## Picking one of the crystals of space group P-3m1 by its density

The search runs over 11 crystals of space group P-3m1. The target density is 3.895 g/cm³, within 0.200 g/cm³. One candidate at a time gets an r2SCAN calculation in the unnamed code. Before any run, we have the mean atomic mass of each candidate. It is listed below.

| candidate | mean atomic mass (u) |
|---|---|
| LiTiO2 | 21.70 |
| Al6NiAg3 | 54.42 |
| Hg2PbSe2S | 133.06 |
| TaMo3N4 | 65.60 |
| Sc3CoCu2 | 53.48 |
| Zr2HfO6 | 50.77 |
| Zn2NiO3 | 39.57 |
| Zr2SiN3 | 42.09 |
| Cs2PtC2 | 96.98 |
| Al4W5 | 114.13 |
| Nb2Mo | 93.92 |

Earlier results for crystals of space group P-3m1 show a trend. Those with a higher mean atomic mass mostly have a higher density. We use this to guide the choice.

First up is Al4W5, which gives 12.364 g/cm³.

Above target. We go to LiTiO2, with its lower mean atomic mass of 21.70 u, and get 3.931 g/cm³.

That is close enough to the target. This crystal is the one, and it took two runs to find.